Which of 14 crystals of space group Pm has a Debye temperature of 507.1 K, to within 20.0 K? To find out, the Debye temperature is calculated for one candidate at a time with SevenNet-l3i5+D3(BJ) in SevenNet.

The volume per atom of every candidate is known from earlier calculations and is listed here.

| candidate | volume per atom (Å³) |
|---|---|
| ZnHg5S6 | 24.80 |
| GdY3Sc4O12 | 12.37 |
| HfSi4GeN8 | 11.79 |
| MgZn2CdO4 | 13.13 |
| Si2GeSnO8 | 9.33 |
| La3YO6 | 15.59 |
| Li2C2SN2O | 14.74 |
| Si4GeSnN8 | 11.71 |
| AlGaIn6N8 | 14.54 |
| Gd3YSc4O12 | 12.46 |
| Lu3YO6 | 12.74 |
| ZrHfSiGeO8 | 10.73 |
| Ag2C2SN2O | 16.92 |
| LaLu2YO6 | 13.75 |

Looking at earlier results for crystals of space group Pm, a larger volume per atom generally comes with a lower Debye temperature. This trend, limited to crystals of space group Pm, shapes the search. For Si4GeSnN8, the first crystal calculated, the Debye temperature is 620.3 K. Too high, so we turn to a larger volume per atom, choosing LaLu2YO6 (13.75 Å³), which gives 334.9 K. A straight line through the last two results puts the target at a volume per atom of about 12.52 Å³. The nearest of the remaining candidates is Gd3YSc4O12, at 12.46 Å³, and it gives 500.2 K. That settles it: this is the crystal that meets the target of 507.1 K.